Target for LuTaO4 (P-4m2): a minimum direct gap of 5.73 eV, within 0.01 eV. I change the pressure and calculate each setting with PBE0@PBE in GPAW. The crystal structures had been relaxed with PBE before these calculations. I can only run the calculations at 0, 3, 6 and 9 GPa.

At 0 GPa the result is 5.64 eV. My starting point was already at the end of the range, and the result there was too low. That leaves only one direction to go, so the next run was 3 GPa, which gave 5.71 eV.

Closer, but not there yet. Going further in the same direction, 6 GPa gives 5.77 eV. I found no setting that works. Between the adjacent settings 3 GPa and 6 GPa the result passes through 5.73 eV, but neither run is within tolerance. The nearer one is 3 GPa at 5.71 eV. Drawing a straight line between the two results, I would expect the target at roughly 4.0 GPa.